It is to be determined at which biaxial strain in the (10-10) plane the in-plane stress of Ge2Pb3Te5 (R-3m) reaches 1.200 GPa, within 0.100 GPa. This is answered by calculations with PET-OMat-S in UPET 0.3.1. No setting other than -2, -1, +1 and +2 % can be used in a run.

Starting at +1 %, the first result is 0.668 GPa.

The next setting is +2 %, since the value so far is too low and more stretching needs more tensile stress. The run with +2 % returns 1.247 GPa.

This is within the tolerance around the target of 1.200 GPa, and the search is ended after two runs.

An exact value of 1.200 GPa is expected at roughly +1.92 %, as estimated by interpolation between runs.